## Pressure needed for a given volume per atom in KI (rock salt)

Which pressure gives KI (rock salt) a volume per atom of 36.7 Å³, to within 0.6 Å³? PBE runs in Quantum ESPRESSO settle this. Only the settings 0, 2, 4, 6 and 8 GPa are available for runs.

The search starts at 0 GPa, which gives 45.8 Å³. 2 GPa is chosen next, because the value is too high and pressure lowers the volume per atom. It gives 40.2 Å³. A straight line through the last two runs reaches the target at about 3.3 GPa. The nearest available setting is 4 GPa, which gives 36.9 Å³. That is within the tolerance. The search stops here, after three runs.